Among 11 crystals that contain carbon, which reaches a Young's modulus of 80.3 GPa to within 10.0 GPa? Tblite calculations with GFN1-xTB, one candidate at a time, will tell. Table: volume per atom of each candidate, from earlier calculations.

\begin{tabular}{lrr}
\hline
candidate & structure & volume per atom (Å³) \\
\hline
Si3SnC4 & Cm & 11.7 \\
Si4Ge5Sn2C & Cm & 21.7 \\
VC & rock salt & 8.8 \\
Si2SnC5 & P3m1 & 10.7 \\
GeSnC14 & P-42m & 7.3 \\
Ge3C & R3m & 18.6 \\
TiSi4C5 & I-4m2 & 11.3 \\
Ti4VC5 & R-3m & 9.4 \\
Si3Ge3PbC & P3m1 & 21.6 \\
Si8GeSnC10 & Pm & 11.6 \\
Ti4C3N & Pm-3m & 9.7 \\
\hline
\end{tabular}

Earlier results for crystals that contain carbon show that those with a larger volume per atom mostly have a lower Young's modulus. This guides the choice of candidates. Starting with Ti4VC5, the Young's modulus comes out at 339.9 GPa. The value exceeds the target, so the next candidate has a larger volume per atom. Ge3C, at 18.6 Å³, gives 78.6 GPa. This is the crystal that was looked for. Total: two runs.